Our goal here is a volume per atom of 18.4 Å³ for Ga4As2PN (I-4), within 0.1 Å³. We vary the biaxial strain in the (001) plane and calculate each setting with PET-OMAD-S in UPET. The runs are limited to -1, 0, +1 and +2 %, and nothing in between.

Our first try is at 0 %, and it comes out at 18.6 Å³. Right now we are too high. Here the physics helps: stretching a crystal usually gives it more volume. That points us to -1 %, which gives 18.4 Å³. This one lands close enough to 18.4 Å³, inside the tolerance, and the search ends.